On the pressure at which NaS (P6_3/mmc) attains a set effective electron mass

Target: an effective electron mass of 0.55 mₑ for NaS (P6_3/mmc), within 0.01 mₑ, reached by adjusting the pressure. Each run is a PBE calculation in VASP. No settings other than 0, 2, 4 and 6 GPa are available for runs.

The search begins at 6 GPa, which gives 0.58 mₑ. An extreme setting was used first and produced a result above the target. Only one side of the range is left to search. 4 GPa gave 0.54 mₑ. The target is reached within the tolerance, and the search is stopped.